Locating a crystal with a given defect formation energy among point defects in crystals that contain hafnium

We search 13 point defects in crystals that contain hafnium for a defect formation energy of -4.390 eV, with a tolerance of 0.500 eV, calculating one candidate at a time with PBEsol in VASP.

The table below lists the maximum shift of a host atom of every candidate, taken from earlier calculations.

| candidate | crystal structure | defect | max. shift of a host atom (Å) |
|---|---|---|---|
| Hf2Ti3CN4 | R3m | N interstitial, cell of 41 atoms | 0.5 |
| ZrHfTiGeO8 | I-4 | F interstitial, cell of 25 atoms | 0.5 |
| HfTiCN | R3m | N vacancy (next to 3 Hf and 3 Ti), cell of 31 atoms | 0.1 |
| ZrHf3O8 | P1 | H interstitial, cell of 37 atoms | 0.3 |
| ZrHf2TiO8 | Cmmm | Ti-on-Hf antisite, cell of 24 atoms | 0.1 |
| ZrHf | WC type | Zr vacancy, +3% biaxial strain in the (0001) plane, cell of 35 atoms | 0.1 |
| HfSiO4 | Cmmm | Si vacancy, cell of 23 atoms | 0.5 |
| Hf | hcp | N interstitial, cell of 37 atoms | 0.0 |
| ZrHf2TiN4 | P2/m | Hf vacancy (site 2 of 2), cell of 31 atoms | 0.1 |
| Zr2HfCN2 | P-3m1 | Hf-on-Zr antisite, cell of 24 atoms | 0.0 |
| Zr2HfN3 | P-3m1 | Zr-on-Hf antisite, cell of 24 atoms | 0.0 |
| Hf4CN3 | I4/mmm | C interstitial, cell of 33 atoms | 1.4 |
| HfO2 | P4_2/nmc | Hf interstitial, +3% biaxial strain in the (001) plane, cell of 25 atoms | 0.2 |

Previous work on point defects in crystals that contain hafnium shows that a larger maximum shift of a host atom mostly comes with a higher defect formation energy, which gives us a sensible order in which to try the candidates.

We start with the Hf vacancy in ZrHf2TiN4. Its defect formation energy is calculated to be 2.612 eV. The value lies above the target, and the next choice is therefore the N interstitial in Hf, with a smaller maximum shift of a host atom of 0.0 Å. Its result is -4.349 eV. That matches the target of -4.390 eV within the tolerance, and the search is complete after two runs.